We search 9 crystals of space group Pmn2_1 that contain germanium for one with a volume per atom of 13.887 Å³ to within 0.100 Å³. Candidates are calculated one after another using PBEsol in VASP. As a guide, the known values of the mean atomic mass are listed below for each candidate.

| candidate | mean atomic mass (u) |
|---|---|
| Ti2Ag2SiGe | 68.7 |
| Pt4Si3Ge | 117.2 |
| PdPtSiGe | 100.6 |
| IrRuSiGe | 98.5 |
| PtIrSiGe | 122.0 |
| ZrGeO4 | 38.0 |
| NiRuGe2 | 76.3 |
| Ni4SiGe3 | 60.1 |
| TaNiSiGe | 85.1 |

Earlier results for crystals of space group Pmn2_1 that contain germanium show that those with a higher mean atomic mass mostly have a larger volume per atom. This tendency guides the choice among the candidates.

We start with ZrGeO4, which gives 11.084 Å³.

The value falls short of the target, so we turn to a higher mean atomic mass and calculate TaNiSiGe (85.1 u), which yields 14.357 Å³.

A linear estimate from the last two results places the target near a mean atomic mass of 78.3 u. The closest remaining candidate is NiRuGe2 (76.3 u), which yields 13.915 Å³.

This value agrees with the target of 13.887 Å³ within the tolerance, so this crystal is the one looked for.